Finding the pressure that gives YSc3InN5 (Imm2) a chosen density

Calculations with PBE in CP2K seek the pressure at which the density of YSc3InN5 (Imm2) equals 5.470 g/cm³, within 0.030 g/cm³. Calculations are available only at 0, 5, 10 and 15 GPa.

The search starts at 0 GPa. This gives 5.412 g/cm³. So far the value was too low. The search moved to 10 GPa because pressure raises the density. This run gave 5.689 g/cm³.

The target lies between the results at 0 GPa and 10 GPa. The next run is at 5 GPa, between the two. It gives 5.556 g/cm³. The search ended without a suitable setting. The settings 0 GPa and 5 GPa are neighbours, and the target lies between their results. Neither result is within the tolerance. The closest is 0 GPa, with 5.412 g/cm³. Linear interpolation places the target of 5.470 g/cm³ at about 2.0 GPa.